For ZnTe (zinc blende), the biaxial strain in the (001) plane is varied until the band gap is within 0.007 eV of 0.941 eV. All runs use PBE in VASP 6.6.1. The data set contains runs at -0.75, 0, +0.75 and +1.5 % and at no other settings.

Starting value: 1.072 eV at 0 %. The result is too high. A second point at −0.75 % is needed to establish the direction. It gives 1.085 eV. Reversing direction, the run at +0.75 % gives 1.004 eV. From the last two points, a straight line predicts the target at about +1.92 %. Running at +1.5 %, the nearest available value, gives 0.937 eV. This is within the tolerance, and the search ends.

All runs, in chronological order:

```
strain (%)  band gap (eV)
0                   1.072
−0.75               1.085
0.75                1.004
1.5                 0.937
```